Screening films that contain nitrogen for a required band gap

We look among 15 films that contain nitrogen for one with a band gap of 0.77 eV, to within 0.07 eV. Each candidate is calculated separately with PBEsol in Quantum ESPRESSO 7.5. The table below lists the mean nearest-neighbour distance of each candidate, taken from earlier calculations.

```
candidate	crystal structure	film	mean nearest-neighbour distance (Å)
InAlN2(11-20)	–	8 Å, In at the surface	1.918
Li2CN2(100)	I4/mmm	3.7 Å	1.529
Sc3In2N5(100)	C2/m	9.3 Å	2.088
Zr3HfN4(11-20)	P-6m2	6.3 Å	2.134
AlBPN(010)	Cm	6.1 Å	1.715
Hf2Mo2CN(100)	Cmmm	13.9 Å	2.113
Sc3Ga2N5(110)	I4/mmm	8.8 Å	2.122
TaNO(110)	P2_1/c	7.0 Å	1.972
Y2Sc2AlPN4(010)	Imm2	6.8 Å	2.160
ZrHfN2(001)	I4_1/amd	9.0 Å	2.193
Sc2AlN3(10-10)	P-3m1	8.0 Å	1.995
ZrNbN2(11-20)	P-6m2	7.6 Å	2.115
Sc4InN5(010)	Immm	6.8 Å	2.200
MgSiN2(11-20)	R3m	7.7 Å	1.771
ZnSiN2(11-20)	R3m	6.1 Å	1.749
```

Among films that contain nitrogen, a larger mean nearest-neighbour distance has mostly gone with a smaller band gap in earlier results, and this guides which candidate to try next.

We start with Li2CN2(100). It gives 3.62 eV.

That is above the target, so the next candidate should have a larger mean nearest-neighbour distance: Sc3Ga2N5(110), whose mean nearest-neighbour distance is 2.122 Å. It gives 0.74 eV.

That result is within the tolerance, so this crystal is the one sought.